Using PBEsol in VASP, we calculate the effective hole mass of 12 crystals that contain tin one by one until a value of 1.6 mₑ, within 0.1 mₑ, is found. Structural relaxation had been carried out with PBE before the present calculations. The following table lists the minimum direct gap of the candidates, taken from earlier calculations.

\begin{tabular}{lr}
\hline
candidate & minimum direct gap (eV) \\
\hline
MgZn5Sn2Te8 (P3m1) & 1.0 \\
Li2ZnSnSe4 (I-4) & 1.4 \\
Al2GeSnO6 (R3) & 1.9 \\
Mg2GeSnO6 (R3) & 3.0 \\
Ti2Sn3O10 (P-42\_1m) & 1.4 \\
SnSiO4 (C222\_1) & 2.9 \\
Zn2GeSnN4 (Pc) & 0.7 \\
TiSn3S8 (R-3m) & 0.5 \\
HfSnPb2O6 (P4/mmm) & 2.4 \\
ZrSn2PbO6 (P4/mmm) & 1.3 \\
SnPb4SeS4 (I4mm) & 0.3 \\
Ti2Sn3O10 (P4\_2/mnm) & 1.6 \\
\hline
\end{tabular}

Earlier results for crystals that contain tin link a larger minimum direct gap to a larger effective hole mass in most cases, and the candidates are chosen accordingly.

As the first candidate, SnSiO4 has an effective hole mass of 4.0 mₑ. To lower the result, we select MgZn5Sn2Te8, with a smaller minimum direct gap of 1.0 eV. Its value is 0.5 mₑ. Drawing a straight line through the last two points gives a minimum direct gap of about 1.6 eV for the target. Ti2Sn3O10 (P4_2/mnm), with 1.6 eV, is the nearest of those left and gives 1.6 mₑ. This crystal meets the target, and no further candidates are examined.